The 11 crystals that contain molybdenum are searched for a formation energy of -1.30 eV/atom, within 0.05 eV/atom, by calculating one candidate at a time with PBEsol in Quantum ESPRESSO 7.5.

Earlier calculations provide the mean nearest-neighbour distance of every candidate, listed below.

| candidate | structure | mean nearest-neighbour distance (Å) |
|---|---|---|
| Mo2N | R-3m | 2.1254 |
| Ti3Al2Mo3C4 | P-3m1 | 2.2053 |
| ZrHfMoN3 | Imm2 | 2.0314 |
| NbMo3 | Cmmm | 2.6992 |
| MoPbO3 | cubic perovskite | 2.1501 |
| Hf2Mo2CN3 | P-6m2 | 2.2214 |
| HfMoC | R3m | 2.1491 |
| TaWMo3P5 | P3m1 | 2.4477 |
| ZrMoSiGe | P4/mmm | 2.6686 |
| NiMo | WC type | 2.6164 |
| TiMoN2 | Cc | 2.1285 |

Among crystals that contain molybdenum, those with a larger mean nearest-neighbour distance have mostly had a higher formation energy in earlier results, and the choice of candidates follows this. The first candidate is HfMoC, with a formation energy of -0.43 eV/atom. Too high. Next is Mo2N, whose mean nearest-neighbour distance is smaller at 2.1254 Å, giving -0.40 eV/atom. With Mo2N, the result moves away from the target despite its mean nearest-neighbour distance. The search proceeds. To bring the value down, ZrHfMoN3 with a smaller mean nearest-neighbour distance (2.0314 Å) is calculated next: -1.28 eV/atom. With the result inside the tolerance of the target, this crystal is the one sought. The search took three runs.